# Finding the biaxial strain in the (100) plane that gives MoSnS4 (Cm) a chosen volume per atom

The question here is at which biaxial strain in the (100) plane the volume per atom of MoSnS4 (Cm) reaches 18.751 Å³, to within 0.040 Å³. We answer it with PBE+D3(BJ) calculations in VASP 6.6.1. The calculations can only be run at the following settings: -4.5, -3, -1.5 and 0 %.

To start, we try 0 %, which gives 19.624 Å³.

The result so far is too high. Since stretching a crystal usually gives it more volume, the next setting should lie on the side that corrects this, so we ran -1.5 %, which gave 19.280 Å³.

Assuming the result changes linearly through the last two runs, the target lies at about -3.8 %. Using the nearest possible setting, -4.5 %, we obtain 18.768 Å³.

At -4.5 % we get 18.768 Å³, close enough to 18.751 Å³, so the search ends after three runs.